### Finding the pressure at which ZrOs2 (P6_3/mmc) reaches a wanted density

At which pressure does the density of ZrOs2 (P6_3/mmc) reach 15.66 g/cm³, within 0.01 g/cm³? We answer this with PBE calculations in VASP 6.6.1. Runs can be performed at 0, 1.5, 3 and 4.5 GPa, but not at any intermediate setting.

A first run at 0 GPa gives 15.41 g/cm³. The result so far is too low. Since pressure raises the density, we move to 1.5 GPa, which gives 15.49 g/cm³.

A straight line through the last two runs reaches the target at about 4.7 GPa. The nearest available setting, 4.5 GPa, gives 15.66 g/cm³. This lies within the tolerance, which completes the search.

The runs are gathered in the table that follows, in the order they were performed.

```
pressure (GPa)  density (g/cm³)
0                         15.41
1.5                       15.49
4.5                       15.66
```